Question: which of 13 point defects in crystals that contain oxygen has a defect formation energy of 5.359 eV, within 0.200 eV? The defect formation energy is calculated with PBE in Quantum ESPRESSO 7.5, one candidate at a time.

Table: outward shift of the neighbours for each candidate, from earlier calculations.

\begin{tabular}{lrrr}
\hline
candidate & crystal structure & defect & mean outward shift of neighbours (Å) \\
\hline
Zn2Al3GaO8 & R-3m & Zn vacancy, cell of 27 atoms & 0.09 \\
BaSrTi2O6 & P4mm & O vacancy (site 1 of 4), cell of 29 atoms & 0.14 \\
Ba2CuSeO2 & P4/mmm & Ba vacancy, cell of 23 atoms & 0.14 \\
SiGeO4 & Cmmm & Si-on-Ge antisite, cell of 24 atoms & -0.07 \\
CaCuO2 & P4/mmm & O vacancy, cell of 31 atoms & -0.06 \\
K3Nb3B2O12 & P-62m & B vacancy, cell of 39 atoms & 0.25 \\
HfSnO4 & Cmmm & O vacancy (next to 1 Hf and 2 Sn), cell of 23 atoms & -0.05 \\
Hf2SiGeO8 & I-4 & O vacancy (next to 1 Ge), cell of 23 atoms & -0.34 \\
BiFeO3 & R3c & Fe-on-Bi antisite, cell of 30 atoms & -0.23 \\
Zn2CdO3 & P3m1 & O vacancy (site 1 of 6), cell of 35 atoms & -0.22 \\
MgZnO2 & Cm & Zn vacancy (site 2 of 3), cell of 35 atoms & 0.25 \\
AlGaCu2O4 & P2/m & Ga vacancy, cell of 31 atoms & 0.17 \\
HfTiO4 & P-42\_1m & Ti-on-Hf antisite, cell of 24 atoms & -0.08 \\
\hline
\end{tabular}

For point defects in crystals that contain oxygen, a larger outward shift of the neighbours has mostly gone with a higher defect formation energy in earlier results, and the choice follows this.

The search starts with the B vacancy in K3Nb3B2O12, which gives 10.354 eV. Too high, so next a crystal with a smaller outward shift of the neighbours: the O vacancy in HfSnO4, at -0.05 Å. It gives 4.186 eV. Too low, so next a crystal with a larger outward shift of the neighbours: the O vacancy in BaSrTi2O6, at 0.14 Å. It gives 5.307 eV. The search is over: this is the crystal sought. Total: three runs.